The task is to find the thickness of a film with (100) faces at which the band gap of GaAlN2 (P-4m2) reaches 1.988 eV, within 0.040 eV. This is answered by calculations with PBEsol in the unnamed plane-wave code. Only the settings 4.7, 7.9, 11 and 14.1 Å are available for the runs.

Starting at 4.7 Å, the calculation gives 1.371 eV. The first run, at the extreme setting, gave a value that was too low, which leaves only one direction open. The run at 7.9 Å comes next and yields 1.813 eV.

The direction was correct but the step was insufficient. At 11 Å, further along, the result is 1.990 eV. The result agrees with the target of 1.988 eV within the tolerance, so the search is complete after three runs.